# Finding the strain along [001] under uniaxial stress at which WB (Cmcm) reaches the wanted mean nearest-neighbour distance

At what strain along [001] under uniaxial stress does WB (Cmcm) reach a mean nearest-neighbour distance of 2.098 Å, to within 0.002 Å? I run r2SCAN calculations in VASP to answer that. The available runs cover -1.5, -0.75, 0, +0.75 and +1.5 %, with nothing in between.

At 0 %, the first run comes out at 2.095 Å.

The value so far is too low. Since stretching a crystal usually moves its atoms apart, I move to +1.5 %, which gives 2.110 Å.

The results at 0 % and +1.5 % lie on either side of the target, so +0.75 % is next. It gives 2.103 Å.

Although 2.098 Å falls between the results for the neighbouring settings 0 % and +0.75 %, neither of them comes within the tolerance, so the search ends without a match. Of the two, 0 % comes closest with 2.095 Å, and interpolating linearly between them puts the target near +0.28 %.